Candidates with a given formation energy from crystals that contain vanadium

For 10 crystals that contain vanadium, the question is which one has a formation energy of -0.168 eV/atom, give or take 0.030 eV/atom. The formation energy of each candidate is calculated in turn with SevenNet-0 in SevenNet 0.13.0.

For each candidate, the mean nearest-neighbour distance is already known from earlier calculations:

| candidate | mean nearest-neighbour distance (Å) |
|---|---|
| Zr2VW3 (Cmmm) | 2.67 |
| V2GeSn (R3m) | 2.43 |
| V4N (Pm-3m) | 2.10 |
| Ta2VCo6Ni3 (R3m) | 2.47 |
| Hf3VSi4Ge4 (C222) | 2.65 |
| VW2MoC4 (Pmm2) | 2.17 |
| VMnBi2 (P-3m1) | 2.86 |
| VCr5Si2 (P-4m2) | 2.33 |
| VW (Cmmm) | 2.64 |
| NbVC2 (P4/mmm) | 2.14 |

Earlier results for crystals that contain vanadium show that those with a larger mean nearest-neighbour distance mostly have a higher formation energy. This guides the choice of candidates. First in line is V4N, with a formation energy of -0.635 eV/atom. Too low. The search turns to Ta2VCo6Ni3, whose mean nearest-neighbour distance of 2.47 Å is larger, and finds -0.254 eV/atom. A straight line through the last two results puts the target at a mean nearest-neighbour distance of about 2.55 Å. Of the remaining candidates, VW comes nearest (2.64 Å), and it gives -0.164 eV/atom. That makes it the crystal sought, and the search stops after three runs.